The task is to pick out, among 12 crystals of space group R-3, one with a band gap of 6.86 eV, within 0.20 eV. Each candidate is calculated in turn with HSE06@PBE in GPAW. The crystal structures used here had previously been brought to equilibrium with PBE. The table below lists the mean atomic mass of each candidate, which is already known.

```
candidate	mean atomic mass (u)
MgSiO3	20.1
ZnGeO3	37.2
Tl6TeO6	111.5
TaPb2BiO6	90.0
Na2NbSbO6	35.7
Sr2YRuO6	46.1
HfTeH2O6	40.4
Ba2ZnB6O12	28.4
CdSnF6	43.1
Na2MgSi2O6	20.2
MoSnH2O6	31.3
Ba2MgB6O12	26.5
```

Earlier results for crystals of space group R-3 offer a useful guide: among them, a higher mean atomic mass mostly goes with a smaller band gap. That pattern shapes the choice of which candidate to try.

1. To start with, Tl6TeO6 is calculated and gives 2.31 eV.
2. Since the value is below the target, the search moves to a crystal with a lower mean atomic mass, namely CdSnF6 (43.1 u), which gives 5.91 eV.
3. Joining the last two results with a straight line points to a mean atomic mass of about 25.0 u. Among those still untried, Ba2MgB6O12 (26.5 u) is nearest, and its result is 6.95 eV.

That falls inside the tolerance, so this is the crystal the search set out to find.